The following runs, performed with rigid-ion Morse in LAMMPS 22 Jul 2025, seek the biaxial strain in the (0001) plane that brings the mean nearest-neighbour distance of ZnSnO3 (R-3) to 2.022 Å, with a tolerance of 0.001 Å. Calculations are available only at the following settings: 0, +1, +2 and +3 %.

At 0 %, the initial calculation yields 2.013 Å. So far the result is too low. It is known that stretching a crystal usually moves its atoms apart. The search therefore moves to +1 %, which yields 2.022 Å. With this result inside the tolerance, the search is complete after two runs.